## Search among crystals that contain antimony for a target minimum direct gap

Among 12 crystals that contain antimony, one with a minimum direct gap of 1.31 eV within 0.10 eV is sought. PBE calculations in VASP 6.6.1 treat one candidate at a time.

The candidates and their mean atomic masses, known in advance:

| candidate | mean atomic mass (u) |
|---|---|
| Ca4SbPO (I4mm) | 47.0 |
| AlBSbAs (P3m1) | 58.6 |
| TaSbP4O10 (Pc) | 36.7 |
| Ba2ZnBiSb (Ima2) | 134.2 |
| Cs2LiSbBr6 (Amm2) | 87.4 |
| GaBSbAs (R3m) | 69.3 |
| TlSbO3 (R-3) | 74.8 |
| K6BiSb (P-6m2) | 70.7 |
| Li7SbO6 (R3) | 19.0 |
| B4Sb3P (Amm2) | 54.9 |
| Zr4Co4Sb3P (P-43m) | 83.1 |
| SbF3 (Fm-3m) | 44.7 |

Within crystals that contain antimony, earlier data link a higher mean atomic mass with a smaller minimum direct gap in most cases. This guides the choice, and the rule is not applied beyond crystals that contain antimony. A first calculation for GaBSbAs yields 0.72 eV. This is too low, so a crystal with a lower mean atomic mass is next: B4Sb3P, with 54.9 u. It gives 0.57 eV. The result for B4Sb3P moved away from the target, against the rule of thumb, so the mean atomic mass is not all that counts. The search continues. The next candidate, TaSbP4O10, has a lower mean atomic mass of 36.7 u and gives 1.65 eV. The last two results, joined by a straight line, point to a mean atomic mass of about 42.4 u. Of the remaining crystals, SbF3 (44.7 u) is nearest, with 3.44 eV. SbF3 goes against the expected trend and lands further from the target. The mean atomic mass alone does not decide, and the search goes on. The next candidate, Ca4SbPO, has a higher mean atomic mass of 47.0 u and gives 1.32 eV. This matches the target of 1.31 eV within the tolerance, so the crystal is the one looked for.